Among 9 crystals with the zinc-blende structure, the aim was an elastic constant C12 of 64.1 GPa to within 4.0 GPa. Each candidate was calculated in turn with PBE+D3(BJ) in GPAW.

Earlier calculations had given the formation energy for every candidate, as listed below.

| candidate | formation energy (eV/atom) |
|---|---|
| GaN | -0.49 |
| GaSb | -0.12 |
| AlSb | -0.09 |
| AlAs | -0.41 |
| CdTe | -0.35 |
| ZnO | -1.42 |
| GaAs | -0.31 |
| GaP | -0.39 |
| AlP | -0.59 |

The choice was guided by earlier results for crystals with the zinc-blende structure: a higher formation energy mostly went with a lower elastic constant C12.

1. The search began with ZnO, at 124.9 GPa.
2. Since the result was too high, we chose AlP, with a higher formation energy of -0.59 eV/atom. It gave 67.7 GPa.

This was the crystal the search had been looking for, found after two runs.